The question here: at what strain along [0001] under uniaxial stress does the mean nearest-neighbour distance of WO3 (P6/mmm) reach 1.915 Å, within 0.001 Å? We answer it with PBE calculations in VASP. Calculations can be done at -1.5, -1, -0.5 and 0 % and at no other settings.

Our first calculation is at 0 %, and it gives 1.919 Å. So far the result is too high. We know that stretching a crystal usually moves its atoms apart. That points us to −1 %, and this run gives 1.910 Å. The last two runs, joined by a straight line, point to roughly −0.44 %. We take −0.5 %, the nearest option, which gives 1.914 Å. That is within the tolerance, so the search ends here after three runs.